We search 12 films with (010) faces that contain carbon for a work function of 3.95 eV, within 0.05 eV, calculating one candidate at a time with PBE in the unnamed code. Previous calculations supply the following values of mean nearest-neighbour distance:

| candidate | crystal structure | film | mean nearest-neighbour distance (Å) |
|---|---|---|---|
| Ta6CN5(010) | Amm2 | 9.1 Å | 2.038 |
| Hf2TiWC4(010) | C2/m | 6.4 Å | 2.078 |
| Nb2V2CN3(010) | Cm | 4.6 Å | 2.004 |
| Zr3RuW2Si2C(010) | – | 12 Å, C at the surface | 2.408 |
| Hf2CN(010) | C2/m | 4.9 Å | 2.233 |
| SiGe2Sn3C6(010) | Cm | 5.1 Å | 1.888 |
| Si3Ge4Sn2C(010) | Imm2 | 6.0 Å | 2.372 |
| Si5GeC2(010) | Cm | 3.5 Å | 1.902 |
| TaNb2CN2(010) | Imm2 | 8.8 Å | 2.148 |
| ZrTa3C4(010) | P2_1/m | 4.8 Å | 2.179 |
| Nb2CN(010) | C2/m | 7.9 Å | 2.115 |
| Ti3WCN(010) | Imm2 | 6.4 Å | 2.046 |

Earlier results for films with (010) faces that contain carbon show that those with a larger mean nearest-neighbour distance mostly have a smaller work function. This guides the choice among the candidates.

The first candidate is Ti3WCN(010), with a work function of 3.60 eV. To raise the result, we choose Si5GeC2(010), whose mean nearest-neighbour distance of 1.902 Å is smaller. The calculation gives 4.77 eV. A straight line through the last two results puts the target at a mean nearest-neighbour distance of about 2.003 Å. Of the remaining candidates, Nb2V2CN3(010) comes nearest, with 2.004 Å, and it gives 3.95 eV. This crystal is therefore the one sought, and the search ends after three runs.